Question: which of the 12 crystals of space group P3m1 that contain nitrogen has a quasiparticle mass enhancement of 1.210, within 0.010? The quasiparticle mass enhancement is calculated with PBEsol+DMFT in w2dynamics 1.1.5 on the bands of Quantum ESPRESSO 7.5, one candidate at a time. Structures: relaxed with r2SCAN before these calculations. The DMFT results are for the paramagnetic state at 600 K.

The table lists the maximum lasting d-shell moment of each candidate as obtained in earlier calculations.

| candidate | max. lasting moment of a d shell (μB) |
|---|---|
| TiCoN2 | 0.65 |
| ZrHf2VN4 | 0.55 |
| Ta2WMoN4 | 0.06 |
| ZrNb2WN4 | 0.07 |
| YNbN2 | 0.07 |
| ZrMo3CN3 | 0.10 |
| Nb2W2CN3 | 0.08 |
| ZrHfTiN3 | 0.11 |
| Ta2VWN4 | 0.10 |
| HfCuN2 | 0.02 |
| Ti2Ta2CN | 0.15 |
| ZrHfRuN3 | 0.04 |

The choice is guided by earlier results for crystals of space group P3m1 that contain nitrogen, in which those with a larger maximum lasting d-shell moment mostly also have a larger quasiparticle mass enhancement.

First, Ta2WMoN4. Result: 1.053.

Too low. Next candidate, larger in maximum lasting d-shell moment: Ti2Ta2CN (0.15 μB), with 1.144.

Below the target, so the choice moves to a larger maximum lasting d-shell moment. ZrHf2VN4 (0.55 μB) gives 1.301.

No crystal found. The maximum lasting d-shell moment sought lies between 0.15 μB and 0.55 μB, as follows from the results so far and the rule guiding the search. None of the remaining untried candidates has a maximum lasting d-shell moment there. Closest value: 1.144, for Ti2Ta2CN.